Using VASP 6.6.1 at the PW91 level, I search 16 crystals that contain tantalum for a density of states near the Fermi level of 0.90 states/eV per atom, with a tolerance of 0.03 states/eV per atom, calculating one candidate at a time.

I use the known mean atomic mass of the candidates, given below, to guide the search.

| candidate | structure | mean atomic mass (u) |
|---|---|---|
| TaW4Mo3 | Cmmm | 150.5 |
| TaRu | CsCl type | 141.0 |
| TaGe2 | P6_222 | 108.7 |
| Zr2TaSbN4 | P-6m2 | 67.6 |
| TaN | zinc blende | 97.5 |
| TaNbCN | P3m1 | 75.0 |
| TaRu3W4 | P4/mmm | 152.4 |
| TaAlCo2 | P4/mmm | 81.4 |
| TaGe | zinc blende | 126.8 |
| TaRu | P4/mmm | 141.0 |
| Na2TaZnO4 | P-6m2 | 44.5 |
| Ti3TaW4 | Cmmm | 132.5 |
| Ta2WN3 | P-6 | 98.0 |
| Zr2TaNbN4 | P-6m2 | 64.0 |
| TaW5 | Cmmm | 183.4 |
| TaNi6SiGe | P-6 | 70.4 |

I guide the selection by a trend seen in earlier results for crystals that contain tantalum: a higher mean atomic mass mostly comes with a higher density of states near the Fermi level.

I start with TaGe2, whose density of states near the Fermi level comes out as 0.38 states/eV per atom. Too low. A crystal with a higher mean atomic mass comes next, namely TaRu3W4 at 152.4 u, which gives 0.92 states/eV per atom. I therefore take this crystal as the one I was looking for, since its result meets the target within the tolerance. In total I made two runs.